## Setting the mean nearest-neighbour distance of ZnSiN2 (R-3m) by biaxial strain in the (0001) plane

Calculations with PBEsol in Quantum ESPRESSO determine at which biaxial strain in the (0001) plane the mean nearest-neighbour distance of ZnSiN2 (R-3m) reaches 1.983 Å, to within 0.002 Å. Only the settings -1.6, -0.8, 0, +0.8 and +1.6 % can be computed.

At +1.6 %, the first run yields 2.002 Å. It is known that stretching a crystal usually moves its atoms apart. The value so far is too high, so the search continues with +0.8 %, which yields 1.993 Å. The linear estimate from the last two runs is about −0.09 %. The closest setting available is 0 %, which gives 1.984 Å. This is within the tolerance, so the search ends.

Each run mentioned above appears in the table below, earliest first.

```
strain (%),mean nearest-neighbour distance (Å)
1.6,2.002
0.8,1.993
0,1.984
```